At which share of Se replaced by S does CdSe (zinc blende) have a lattice parameter a of 6.0859 Å, within 0.0100 Å? We answer this question with PBEsol calculations in the unnamed code. The calculations are possible at 0, 33.3, 66.7, 83.3 and 100 % and at no other setting.

We begin with a run at 100 %, which gives 5.8245 Å. I start at one end of the range, and the result falls short. This leaves settings on one side only. With 66.7 %, the value becomes 5.9087 Å. The last step goes in the right direction but not far enough, so we move on to 0 %. This gives 6.0816 Å. The result falls within the tolerance, so no further run is needed.